To find out which strain along [1-100] under uniaxial stress gives GeBi4Te7 (P-3m1) a volume per atom of 34.595 Å³, within 0.010 Å³, we carry out a series of rVV10 calculations in the unnamed code. Calculations are available only at the following settings: -2.25, -1.5, -0.75 and 0 %.

The first run, at 0 %, gives 34.782 Å³. With the result too high, we can rely on a simple physical fact: stretching a crystal usually gives it more volume. The setting that this suggests next is -0.75 %, and it gives 34.684 Å³. A straight line through the last two runs reaches the target at about -1.43 %. The nearest available setting is -1.5 %, which gives 34.594 Å³. The result lies within the tolerance of the target value, so no further runs are needed.